Among 13 crystals of space group C2/c, the aim is a band gap of 3.36 eV (tolerance 0.20 eV). Candidates are calculated one by one using PBE in SIESTA. Known values of mean atomic mass for the candidates are as follows.

```
candidate  mean atomic mass (u)
YScSi2O7                  27.46
NaVO3                     24.39
Li2TiO3                   18.29
Ni4B3                     38.17
CaNiCl5                   39.43
Mg2Zn                     38.00
Fe4B3                     36.54
Na3Bi2                    97.39
RbFeTe2                   99.13
SbAsO5                    39.53
NaAlSi2O6                 20.21
TiTa2W                   148.40
Zn3P2O8                   29.70
```

Among crystals of space group C2/c, previous calculations indicate that those with a higher mean atomic mass tend to have a smaller band gap. The search uses this trend. The first candidate is RbFeTe2, with a band gap of 0.36 eV. To raise the result, the search moves to a lower mean atomic mass with Mg2Zn (38.00 u), which gives 0.00 eV. Against expectation, the value for Mg2Zn moved away from the target, showing that mean atomic mass is not all that counts. Since the value lies below the target, we choose NaAlSi2O6, a crystal with a lower mean atomic mass (20.21 u). It returns 5.19 eV. Drawing a straight line through the last two results suggests a mean atomic mass near 26.48 u. The nearest remaining candidate is YScSi2O7 (27.46 u), giving 4.32 eV. Since the value lies above the target, we choose Fe4B3, a crystal with a higher mean atomic mass (36.54 u). It returns 0.00 eV. A straight line through the last two results puts the target at a mean atomic mass of about 29.48 u. Of the remaining candidates, Zn3P2O8 comes nearest (29.70 u) and gives 3.50 eV. This is the crystal sought, and the search ends after six runs.